This page follows a search among 11 crystals of three elements for a band gap of 1.7 eV, within 0.3 eV. Each candidate gets its own GLLB-SC calculation in GPAW 26.7.0. We relax the crystal structures with HSE06 before these calculations. The following table gives the mean atomic mass, known in advance, for each candidate.

| candidate | structure | mean atomic mass (u) |
|---|---|---|
| HfSiO4 | I4_1/amd | 45.1 |
| Pt8SeS7 | P1 | 116.5 |
| BaTiO3 | P4mm | 46.6 |
| ZrSnO4 | C2/m | 45.7 |
| Ba2SnO4 | I4/mmm | 65.3 |
| ZnGeO3 | R-3 | 37.2 |
| MgCN2 | R-3m | 16.1 |
| SiGeO4 | I-4 | 27.5 |
| YTaO4 | P2/c | 55.6 |
| BiVO4 | I4_1/amd | 54.0 |
| TaNbO5 | Cm | 50.6 |

We choose candidates using a trend from earlier results for crystals of three elements: where the mean atomic mass is higher, the band gap is mostly smaller. The first candidate is ZrSnO4, and its band gap comes out as 6.3 eV. We need a lower result, so we take Ba2SnO4, with a higher mean atomic mass of 65.3 u. The calculation gives 5.3 eV. The result is too high. Next comes Pt8SeS7, whose mean atomic mass is higher at 116.5 u, and it yields 0.8 eV. No untried candidate lies in the range the search now points to. The results and the search rule call for a mean atomic mass between 65.3 u and 116.5 u. The closest we get is 0.8 eV, for Pt8SeS7, so the search ends without a match.